The question was which of 11 crystals that contain caesium had a maximum zone-centre phonon frequency without LO shift of 469.8 cm⁻¹, within 10.0 cm⁻¹. We calculated the maximum zone-centre phonon frequency without LO shift one candidate at a time, with PET-OMat-S in UPET 0.3.1. Earlier work had computed the volume per atom for all candidates. The values follow.

| candidate | structure | volume per atom (Å³) |
|---|---|---|
| CsYCd8 | C2/m | 33.961 |
| Cs2NaMoF6 | Fm-3m | 18.430 |
| Cs2Sn2Br3Cl3 | Pmmm | 38.484 |
| Cs2Pb2Br3Cl3 | P-4m2 | 40.613 |
| Cs4SnPbSe6 | Cm | 43.634 |
| CsCd4P3 | P4/mmm | 27.051 |
| Cs2Pb2BrCl5 | Cmmm | 38.714 |
| CsRbCl8 | Pc | 35.231 |
| CsTi2P2 | I4/mmm | 27.111 |
| Cs2Au2Br5Cl | Fmm2 | 36.833 |
| Cs4AgRhC4 | P-3m1 | 30.500 |

Earlier results for crystals that contain caesium showed a pattern. Those with a larger volume per atom mostly had a lower maximum zone-centre phonon frequency without LO shift. This guided the choice.

A first calculation on Cs2Au2Br5Cl gave a maximum zone-centre phonon frequency without LO shift of 288.7 cm⁻¹.

The value fell short, so we moved to a smaller volume per atom. CsYCd8, at 33.961 Å³, gave 143.7 cm⁻¹.

CsYCd8 moved the result away from the target, contrary to the rule. Other things besides volume per atom mattered. The search went on. Since the result is below the target, CsTi2P2 is chosen next for its smaller volume per atom of 27.111 Å³. Its result is 382.4 cm⁻¹.

We drew a straight line through the last two results. It reached the target at a volume per atom of about 24.603 Å³. The closest remaining candidate was CsCd4P3 (27.051 Å³). It gave 247.5 cm⁻¹.

The result for CsCd4P3 moved away from the target. This went against the rule of thumb. So volume per atom was not all that counted. The search went on. To bring the value up toward the target, we take Cs2NaMoF6, with a smaller volume per atom of 18.430 Å³. Its result is 471.6 cm⁻¹.

This was the crystal we were looking for. The search stopped.